### Ti2NbVO8 (Cm): setting the volume per atom with the biaxial strain in the (001) plane

The question here is at which biaxial strain in the (001) plane the volume per atom of Ti2NbVO8 (Cm) reaches 12.884 Å³, within 0.030 Å³. We answer it with PET-OMat-S+D3(BJ) calculations in UPET. The available settings are limited to -2, -1, 0, +1 and +2 %.

Starting at -2 %, the result is 12.437 Å³.

Our current value is too low, and stretching a crystal usually gives it more volume. The search therefore moves to 0 %, which gives 12.743 Å³.

The last two runs, joined by a straight line, put the target at roughly +0.9 %. At +1 %, the closest setting to that, the result is 12.903 Å³.

This is close enough to the target, and no further runs are needed.